At which strain along [010] under uniaxial stress does the volume per atom of ZrTi2N3 (P2/m) come to 10.24 Å³, within 0.01 Å³? Calculations with PET-OMAD-S in UPET are used to answer this. No runs can be made at settings other than -2.4, -1.2, 0, +1.2 and +2.4 %.

A first run at 0 % yields 10.18 Å³.
The value so far is too low. Since stretching a crystal usually gives it more volume, the next setting is +2.4 %, which gives 10.29 Å³.
A straight line through the last two runs reaches the target at about +1.3 %. The nearest available setting is +1.2 %, which gives 10.24 Å³.
With this result the target of 10.24 Å³ is met within the tolerance, after three runs in total.